Calculations with PW91 in FLEUR, done for one candidate at a time, are used to find which of 10 crystals that contain magnesium has a minimum direct gap of 6.786 eV, within 0.100 eV. All calculations use structures relaxed beforehand with PBE.

Below, each candidate appears with its known mean atomic mass.

```
candidate	mean atomic mass (u)
MgPbTeSe (R3m)	110
MgCd2SeS2 (P3m1)	65
Mg4PCl5 (P-62m)	31
MgZrF6 (Fm-3m)	29
Mg3Cd5Te8 (Pm)	103
Mg2SiSnO6 (R3)	29
MgCdTe2 (R3m)	98
MgZnO2 (P3m1)	30
Mg2ZnS3 (P3m1)	35
MgZn2CdO4 (P3m1)	41
```

In earlier results for crystals that contain magnesium, those with a higher mean atomic mass were mostly the ones with a smaller minimum direct gap. This is used to pick the next candidate.

The first candidate is MgCdTe2, with a minimum direct gap of 1.223 eV.

Since the result is too low, the next candidate has a lower mean atomic mass. MgZrF6, with 29 u, gives 6.798 eV.

Since the result falls within the tolerance of the target, this crystal is the answer and the search ends.